Among 8 films that contain arsenic, we seek one with an electron affinity of 4.39 eV within 0.01 eV. The calculations use vdW-DF-C09 as implemented in SIESTA, one candidate at a time. Before computing these properties, we relaxed each structure with PBEsol. For each candidate, the band gap is known from previous calculations. These values are shown below.

<table>
<tr><th>candidate</th><th>crystal structure</th><th>film</th><th>band gap (eV)</th></tr>
<tr><td>AlGa2SbAs2(100)</td><td>Pmn2_1</td><td>8.2 Å</td><td>0.91</td></tr>
<tr><td>ZnSiBiAs(11-20)</td><td>R3m</td><td>4.2 Å</td><td>0.78</td></tr>
<tr><td>GaIn2AsP2(010)</td><td>Imm2</td><td>6.1 Å</td><td>0.42</td></tr>
<tr><td>Al3Ga2AsP4(11-20)</td><td>R3m</td><td>5.8 Å</td><td>0.35</td></tr>
<tr><td>Ga3AsP2(100)</td><td>I-4m2</td><td>7.8 Å</td><td>1.05</td></tr>
<tr><td>InBAsP(11-20)</td><td>P3m1</td><td>3.7 Å</td><td>1.08</td></tr>
<tr><td>Ga2AsP(110)</td><td>–</td><td>8 Å, As at the surface</td><td>0.98</td></tr>
<tr><td>GaIn2As3(010)</td><td>Cc</td><td>19.0 Å</td><td>0.52</td></tr>
</table>

The choice of candidates follows a trend in earlier results for films that contain arsenic. There, a larger band gap mostly comes with a smaller electron affinity. The search begins with InBAsP(11-20). Its electron affinity is 4.29 eV. Since the value is below the target, we try Ga2AsP(110), with a smaller band gap of 0.98 eV. This gives 4.03 eV. Against the rule of thumb, Ga2AsP(110) increases the distance to the target. The band gap is thus not all that counts. Since the value is below the target, we try GaIn2As3(010), with a smaller band gap of 0.52 eV. This gives 4.36 eV. The last two results define a straight line. It meets the target at a band gap of roughly 0.48 eV. We take GaIn2AsP2(010) (0.42 eV), the nearest candidate left, and obtain 4.39 eV. This crystal is therefore the one sought, and the search ends.